In this search, the setting that changes is the pressure, and the goal is a volume per atom of 11.373 Å³ for GaN (wurtzite), within 0.030 Å³. All runs use PBEsol in Quantum ESPRESSO. It helps to keep in mind that the calculations cover just 0, 3, 6, 9 and 12 GPa, and nothing beyond these settings.

Starting at 6 GPa, the calculation returns 11.044 Å³. It is known that pressure lowers the volume per atom. Because the result obtained so far is too low, the next run uses 3 GPa, and it yields 11.202 Å³. Drawing a straight line through the two most recent results points to about −0.2 GPa. We take the closest setting, 0 GPa, and get 11.373 Å³. The value now falls within the accepted range around the target, so the search is complete after three runs.